The share of Mg replaced by Be at which the mean nearest-neighbour distance of MgSe (zinc blende) reaches 2.3887 Å within 0.0200 Å is sought. It is determined by PET-OMAD-S calculations with UPET. Only 0, 25, 50, 75 and 100 % are supported as settings for new runs.

The calculation at 50 % yields 2.3373 Å.

This is too low, and the direction is not yet known, so a second run is made at 0 %. It gives 2.5707 Å.

A run at 25 %, between 0 % and 50 % where the target lies, yields 2.3784 Å.

With this, 2.3887 Å is matched within the tolerance after three runs, and the search is closed.